Using PBEsol in the unnamed plane-wave code, I searched for the biaxial strain in the (100) plane at which InB2N3 (Cmc2_1) has a band gap of 0.46 eV, with a tolerance of 0.04 eV. Because the available runs cover just -1.5, -0.75, 0, +0.75 and +1.5 %, the question can only be answered to the resolution of these settings.

A first run was made at 0 %, and the result is 0.83 eV.

This is too high, and one run does not show which way to go, so a second run was made at −0.75 %. It gives 1.00 eV.

A linear estimate based on the last two runs gives about +1.63 %. The nearest available setting is +1.5 %, and there the result is 0.44 eV.

As this falls within the tolerance, no further runs were needed.